**The mean nearest-neighbour distance of PbCl2 (single layer) as the biaxial strain in its plane is varied**

The task is to find the biaxial strain in its plane at which PbCl2 (single layer) has a mean nearest-neighbour distance of 2.9060 Å, to within 0.0020 Å, using calculations with WC in Quantum ESPRESSO 7.5. For this task, the runs have been set up at 0, +1.5, +3 and +4.5 % and at no other settings.

We begin with a run at 0 %, which gives 2.8970 Å. Since the value is too low and stretching a crystal usually moves its atoms apart, there is no need to test settings on the other side. The next run, at +1.5 %, produces 2.9067 Å. This meets the target of 2.9060 Å within the tolerance, and the search is complete. An interpolation between the runs places the exact value of 2.9060 Å at about +1.39 %.